# Volume per atom of GeSn (zinc blende) as a function of biaxial strain in the (001) plane

Using tblite with GFN1-xTB, we search for the biaxial strain in the (001) plane that brings the volume per atom of GeSn (zinc blende) to 27.96 Å³ within 0.06 Å³. The accessible settings are restricted to -3, -1.5, 0, +1.5 and +3 %.

Starting at 0 % gives 28.28 Å³.

The result so far is too high. Given that stretching a crystal usually gives it more volume, -1.5 % is run next and yields 27.97 Å³.

This meets the target of 27.96 Å³ within tolerance, ending the search after two runs.